At what biaxial strain in the (0001) plane does the density of FeI2 (CdI2 type) reach 5.50 g/cm³, within 0.01 g/cm³? We answer this with rev-vdW-DF2 calculations in VASP 6.6.1. Runs are limited to 0, +1, +2 and +3 %, and no intermediate settings are available.

A first calculation is made at 0 % and gives 5.72 g/cm³. So far the value is too high. It is known that stretching a crystal usually lowers its density. The search therefore moves to +1 %, which gives 5.64 g/cm³.

A linear estimate from the last two results places the target near +2.7 %. We therefore run at +3 %, the closest available setting, and obtain 5.50 g/cm³. The result is within the tolerance of the target value, so no further runs are needed.